### Adjusting the strain along [0001] under uniaxial stress to obtain the required uniaxial stress in Zr2HfCN2 (P3m1)

The aim is to find the strain along [0001] under uniaxial stress at which the uniaxial stress of Zr2HfCN2 (P3m1) reaches -9.7 GPa, to within 0.9 GPa. This is answered with PBEsol calculations in VASP. Calculations can be run only at the following settings: -2.4, -1.2, +1.2 and +2.4 %.

The first run, at +2.4 %, gives 8.8 GPa. The value so far is too high. Since more stretching needs more tensile stress, the next setting lies on the side this indicates, and +1.2 % gives 4.5 GPa.

A straight line through the last two runs reaches the target at about -2.8 %. The nearest available setting is -2.4 %, which gives -9.5 GPa. This falls within tolerance, so the search is complete after three runs.